I want to know at which share of S replaced by Te the density of GeS (rock salt) comes to 4.607 g/cm³, within 0.100 g/cm³. To find out, I run PBEsol calculations in GPAW 26.7.0. The settings at which I am able to carry out runs are 0, 25, 50, 75 and 100 %.

The first run, at 50 %, gives 5.603 g/cm³. That is too high, and a single run does not tell me which way to go, so I make a second run at 0 %. It gives 4.577 g/cm³. The result is close enough to the target, so I end the search after two runs.